# Matching a wanted density of states near the Fermi level within crystals that contain molybdenum

We want a crystal with a density of states near the Fermi level of 0.54 states/eV per atom, give or take 0.03 states/eV per atom, from a set of 11 crystals that contain molybdenum. Each candidate gets its own HSE06 calculation in the unnamed plane-wave code. The geometries used here had been relaxed with r2SCAN first. Already known for all candidates is the mean atomic mass, listed below.

| candidate | structure | mean atomic mass (u) |
|---|---|---|
| TaV2MoGe2 | P4mm | 87.3 |
| V6Mo | R-3 | 57.4 |
| Ta3Mo2 | I4/mmm | 146.9 |
| TaMo2SiC4 | P3m1 | 56.1 |
| Ni5RhMo2 | Amm2 | 73.5 |
| Mo2P3 | P-6m2 | 57.0 |
| MoC | WC type | 54.0 |
| TaPt6Mo | P-6m2 | 180.9 |
| Ti3Mo3Si4 | Amm2 | 54.4 |
| Nb4MoCN4 | P3m1 | 53.6 |
| Mo2SiGe | Cmmm | 73.2 |

We can use a trend seen before in crystals that contain molybdenum: a higher mean atomic mass mostly comes with a higher density of states near the Fermi level. It points to the next candidate.

The first candidate is TaMo2SiC4. Its density of states near the Fermi level comes out at 0.21 states/eV per atom. The result is too low. We move to TaV2MoGe2, whose mean atomic mass is higher at 87.3 u, and get 0.54 states/eV per atom. This crystal meets the target, and we stop.